Searching crystals that contain magnesium for a given formation energy

Which of the 11 crystals that contain magnesium has a formation energy of -1.23 eV/atom, give or take 0.09 eV/atom? I checked one candidate at a time with MACE-MPA-0 calculations in MACE.

Earlier calculations already give the volume per atom of every candidate, listed below.

```
candidate	volume per atom (Å³)
Mg6HgS7 (R-3m)	18.5
MgZn4S5 (R3m)	20.8
MgSe (wurtzite)	27.1
Mg2GeSe2O2 (Cm)	21.1
BaSrCaMgSi2O8 (P3m1)	13.2
MgZrO3 (Pnma)	11.9
Mg2Zn2CdO5 (R3m)	13.2
MgZnO2 (Fmm2)	12.3
MgRuO3 (C2/c)	11.8
Mg2ZnCdSe4 (Cm)	27.0
Mg6ZnO7 (R-3m)	9.7
```

To choose, I relied on what earlier results show for crystals that contain magnesium: where the volume per atom is larger, the formation energy is mostly higher too.

First up was Mg6ZnO7, with a result of -2.63 eV/atom. Too low, so I picked MgZn4S5, whose volume per atom of 20.8 Å³ is larger. Its result was -0.93 eV/atom. A straight line through the last two results puts the target at a volume per atom of about 18.8 Å³. Of the candidates left, Mg6HgS7 comes nearest (18.5 Å³), and it gave -1.20 eV/atom. That matches the target of -1.23 eV/atom, so the search among the crystals ended here after three runs.